Question: what number of layers gives GaSe (P-6m2) a minimum direct gap of 1.87 eV, within 0.07 eV? Runs at several settings with GLLB-SC in GPAW 26.7.0 answer it. All structures used here come from an earlier relaxation with PBE+D3(BJ). The available settings are 1, 2, 3 and 4 layers. Runs at other values are not possible.

At 3 layers the result is 2.09 eV. That is higher than wanted, but from one run the direction is unclear. A run at 4 layers gives 1.89 eV. That is close enough to the target 1.87 eV, and the search ends after two runs.